### Screening cadmium-doped crystals for a wanted change in volume per atom

The question here is which of 9 cadmium-doped crystals has a change in volume per atom of 2.4 %, within 0.1 %. We calculate the change in volume per atom for one candidate at a time with PET-OMAD-S in UPET.

Earlier calculations give the distance to the site's neighbours for each candidate:

| candidate | crystal structure | defect | mean distance to neighbours (Å) |
|---|---|---|---|
| Ti6AuIr | Pm-3 | Cd-doped, cell of 32 atoms | 2.8563 |
| AlGa2InP4 | I-42m | Cd-doped, cell of 32 atoms | 2.5067 |
| Al3NiCu | P3m1 | Cd-doped, cell of 30 atoms | 2.7197 |
| AlCo2Si2 | P-3m1 | Cd-doped, cell of 45 atoms | 2.4670 |
| AlPt | P2_13 | Cd-doped, cell of 32 atoms | 2.7284 |
| Pt3Pb | Cu3Au type | Cd-doped, cell of 32 atoms | 2.8487 |
| Al4C3 | R-3m | Cd-doped, cell of 28 atoms | 2.1102 |
| MoP | WC type | Cd-doped, cell of 36 atoms | 2.5603 |
| In3Ag3Hg2Te8 | P-4 | Cd-doped, cell of 32 atoms | 2.8072 |

Among cadmium-doped crystals, a larger distance to the site's neighbours has mostly gone together with a smaller change in volume per atom in earlier results, which helps guide the choice here.

1. The first candidate, Cd-doped AlPt, gives 1.3 %.
2. Since that falls short, we go for a smaller distance to the site's neighbours. Cd-doped AlCo2Si2, with a distance to the site's neighbours of 2.4670 Å, gives 1.4 %.
3. That is too low. The next candidate, Cd-doped Al4C3, has a smaller distance to the site's neighbours (2.1102 Å) and gives 2.4 %.

This is close enough to the target of 2.4 %, so the search ends with this crystal after three runs.